For 12 crystals of space group I-42m, the elastic constant C11 is computed candidate by candidate with PBEsol in GPAW 26.7.0 until one reaches 26.72 GPa within 3.00 GPa. From earlier calculations, the candidates have the following volumes per atom:

```
candidate   volume per atom (Å³)
Na2CdSnTe4                  29.8
Ga2CdSiAs4                  23.4
Mg2InAgSe4                  26.7
K2GaInSe4                   26.6
AlCd2CuTe4                  30.2
Ga2CdSnAs4                  25.4
CdAg2SiS4                   21.6
KNa2PS4                     24.5
Cs2HgSnTe4                  37.9
Ga2CdPbAs4                  26.0
Ga2CdGeAs4                  24.0
AlCd2AgTe4                  31.8
```

Previous results for crystals of space group I-42m establish a tendency for the elastic constant C11 to be lower where the volume per atom is larger. The search makes use of this.

The first candidate, Ga2CdGeAs4, gives an elastic constant C11 of 98.34 GPa. The next candidate, Cs2HgSnTe4, has a larger volume per atom of 37.9 Å³, chosen because the last result was too high. Its result is 27.70 GPa. With this result, the crystal matching the target of 26.72 GPa is found.